The biaxial strain in the (001) plane at which CoNiPt2Si4 (Pm) reaches a target volume per atom

The question here is which biaxial strain in the (001) plane sets the volume per atom of CoNiPt2Si4 (Pm) to 13.63 Å³, within 0.01 Å³, and we answer it with MACE-MPA-0 calculations in MACE. Calculations are possible at 0, +0.5, +1 and +1.5 % and at no intermediate or further settings.

Our first run uses +1.5 % and returns 13.76 Å³. The value so far is too high. Since stretching a crystal usually gives it more volume, the next run moves to +0.5 %, which gives 13.63 Å³. With this value inside the tolerance, no further run is needed.